Finding the biaxial strain in the (001) plane that gives MnFeCoNi (P2/m) the wanted volume per atom

I looked for the biaxial strain in the (001) plane that brings the volume per atom of MnFeCoNi (P2/m) to 10.943 Å³, within 0.020 Å³, using MACE-MPA-0 in MACE. We can only run at -2.25, -1.5, -0.75 and 0 %, which means the closest match among those is the best we can report.

The first setting tried is 0 %, which gives 11.217 Å³.

The current value is too high, and stretching a crystal usually gives it more volume. That makes −0.75 % the sensible next step. It gave 11.081 Å³.

A straight-line fit to the last two runs points to about −1.51 %. The nearest setting is −1.5 %, with a result of 10.946 Å³.

Good enough, as it's inside the tolerance, and the search ends there.